One at a time, 10 crystals that contain calcium are calculated with PBEsol in Quantum ESPRESSO 7.5 until one has a formation energy of -0.593 eV/atom, within 0.100 eV/atom.

Earlier calculations give the volume per atom of each candidate:

| candidate | structure | volume per atom (Å³) |
|---|---|---|
| CaCl2 | fluorite | 24.222 |
| CaFeH3 | cubic perovskite | 8.289 |
| BaCa | CsCl type | 49.523 |
| CaHfO3 | cubic perovskite | 13.521 |
| Ca2TiMnO6 | P4/mmm | 10.771 |
| Ca2ZrTiO6 | P4/mmm | 12.553 |
| SrCaCd4Sb4 | P-3m1 | 28.712 |
| Ca6Ti2ZnCoO12 | R32 | 11.719 |
| SrCa6Pb | P4/mmm | 37.161 |
| SrCaTiMnO6 | Pmmm | 11.017 |

Earlier results for crystals that contain calcium show that those with a larger volume per atom mostly have a higher formation energy. This guides the choice.

The search starts with BaCa: 0.031 eV/atom. The value is too high, so SrCa6Pb is tried next for its smaller volume per atom of 37.161 Å³. It gives -0.156 eV/atom. This is more than the target, which points toward a smaller volume per atom. SrCaCd4Sb4, with 28.712 Å³, gives -0.479 eV/atom. Through the last two results, a straight line meets the target near a volume per atom of 25.730 Å³. CaCl2, with 24.222 Å³, is closest of those left and gives -2.443 eV/atom. For a target of -0.593 eV/atom, the search rule and the results so far narrow the volume per atom to between 24.222 Å³ and 28.712 Å³. No untried candidate lies in this interval, so the search stops here. The closest result remains -0.479 eV/atom, for SrCaCd4Sb4.